To find out which thickness of a hydrogen-capped film with (111) faces brought the ionisation energy of Si (diamond) to 5.02 eV (within 0.01 eV), I did a series of calculations in SIESTA with LDA. Only the settings 6.3, 9.4, 12.6 and 15.7 Å were available for runs, so I could not check anything in between.

The first run, at 15.7 Å, gave 4.83 eV.
The result from the first run, made at an end setting, was too low. Because no setting existed past that end, the search could only continue in one direction, and 12.6 Å gave 4.87 eV.
Still not far enough, though the direction was right, so I continued to 9.4 Å. That gave 4.92 eV.
That moved in the right direction but fell short, so I went further, to 6.3 Å, which gave 5.02 eV.
Since that was close enough to 5.02 eV, no further runs were needed.